Target: a linear thermal expansion coefficient at 300 K of 4.65 ×10⁻⁶/K for ZnSe (zinc blende), to within 0.10 ×10⁻⁶/K, by varying the pressure. Calculations were done with PBEsol in Quantum ESPRESSO. We can carry out calculations at 0, 1, 2 and 3 GPa, and at no other settings.

The run at 0 GPa comes out at 7.04 ×10⁻⁶/K.

Starting from an extreme setting gave a value above the target. That leaves only the settings on one side, and 2 GPa comes next, at 5.36 ×10⁻⁶/K.

From the last two runs, a linear estimate gives roughly 2.8 GPa. The run at 3 GPa, the closest available, yields 4.64 ×10⁻⁶/K.

That falls within the tolerance, which ends the search after three runs.

For reference, the table below gives every run in the order it was made.

| pressure (GPa) | linear thermal expansion at 300 K (×10⁻⁶/K) |
|---|---|
| 0 | 7.04 |
| 2 | 5.36 |
| 3 | 4.64 |